**Adjusting biaxial strain in the (001) plane to reach a target volume per atom for Ta3VO10 (Pm)**

Question: at which biaxial strain in the (001) plane does the volume per atom of Ta3VO10 (Pm) reach 13.97 Å³, within 0.02 Å³? Answered with PBE calculations in VASP 6.6.1. The available settings are -0.8, 0, +0.8 and +1.6 %, and no runs can be made at other values.

Run 1 at 0 % yields 13.73 Å³. The last result is too low, and stretching a crystal usually gives it more volume. The next run therefore uses +1.6 % and gives 13.98 Å³. That is near enough to 13.97 Å³, so the search ends after two runs. An interpolation between runs gives about +1.536 % for exactly 13.97 Å³.